Among 11 sheets that contain selenium, which one has an in-plane Young's modulus of 65.77 N/m? The tolerance is 0.90 N/m. Candidates are calculated one after another with PET-OMAD-S in UPET. The mean nearest-neighbour distance of each candidate is known from earlier calculations. The values are listed below.

| candidate | mean nearest-neighbour distance (Å) |
|---|---|
| HfSe2 | 2.673 |
| GaInTeSe | 2.621 |
| GaTlSeS | 2.528 |
| Ga2TeSe | 2.498 |
| Ga6TeSe3S2 | 2.420 |
| TiSe2 | 2.534 |
| Ga3In3Te2SeS3 | 2.528 |
| CdSnTeSe | 2.695 |
| GaSe | 2.446 |
| Ga2SeS | 2.396 |
| Sn3SeS5 | 2.582 |

Earlier results indicate a rule for sheets that contain selenium. Those with a larger mean nearest-neighbour distance mostly show a lower in-plane Young's modulus. The search relies on this rule.

We start with CdSnTeSe. The calculation gives 16.76 N/m. This is too low. A crystal with a smaller mean nearest-neighbour distance is next: Ga6TeSe3S2, with 2.420 Å. It gives 65.94 N/m. This matches the target of 65.77 N/m within the tolerance. It is the crystal that was sought.